Among 10 crystals that contain oxygen, a crystal is sought with an exciton binding energy of 0.85 eV, within a tolerance of 0.03 eV. The exciton binding energy of each candidate is calculated in turn with G0W0+BSE, using VASP 6.6.1. The geometries were not optimised in this step, having previously been relaxed with PBEsol. Previous calculations supply the following values of the energy of the first bright exciton for the candidates.

```
candidate    structure  first bright exciton (eV)
MgO          rock salt                      7.106
ZrMo2O8           C2/m                      3.875
LiAlO2            R-3m                      8.601
Li3Al2GaO6        C2/m                      7.352
Na2InH4ClO4     P4/nmm                      5.120
Zr2HfTiO8         C222                      4.317
ZrW2O8            C2/m                      4.305
Y2O3             P-3m1                      5.916
Na2ScH4ClO4     P4/nmm                      6.005
Ca2MgO3           Immm                      6.096
```

In earlier results for crystals that contain oxygen, the energy of the first bright exciton and the exciton binding energy mostly move in opposite directions, those with a higher energy of the first bright exciton having a smaller exciton binding energy. This serves as a guide to the choice.

For Zr2HfTiO8, the first candidate, the calculation yields 0.62 eV. Since the value falls short of the target, the next candidate should have a lower energy of the first bright exciton. The choice falls on ZrMo2O8 (3.875 eV), which gives 0.86 eV. With this value, the crystal meets the target of 0.85 eV and the search is complete after two runs.